## Screening crystals that contain cadmium for a wanted longitudinal speed of sound

The question here is which of 12 crystals that contain cadmium has a longitudinal speed of sound of 5.87 km/s, within 0.10 km/s. We calculate the longitudinal speed of sound for one candidate at a time with PBEsol in the unnamed plane-wave code. Here are the candidates with their known mean atomic mass:

```
candidate       structure  mean atomic mass (u)
MgZnCd2Se4            I-4                    79
AlCd2AuSe4          I-42m                    96
Mg2Cd2HgTe5           R3m                   111
Mg2Zn3CdO6           P31m                    38
BaNa4SrCd2Sb4          Pm                    86
LaCd            CsCl type                   126
MgCdSe2             P-3m1                    74
CdAsP          I2_12_12_1                    73
AlCdNO             Pmc2_1                    42
Cd3PbTe4            Pm-3m                   132
CdTe                  R3m                   120
ZnBe2Cd3Te6            P1                    99
```

In earlier results for crystals that contain cadmium, the crystals with a lower longitudinal speed of sound were mostly the ones with a higher mean atomic mass, so we use the mean atomic mass to guide the search. The first candidate, MgZnCd2Se4, gives 3.92 km/s. Too low, so the next candidate should have a lower mean atomic mass. We take Mg2Zn3CdO6 (38 u) and get 5.93 km/s. This is close enough to the target of 5.87 km/s, so the search ends with this crystal after two runs.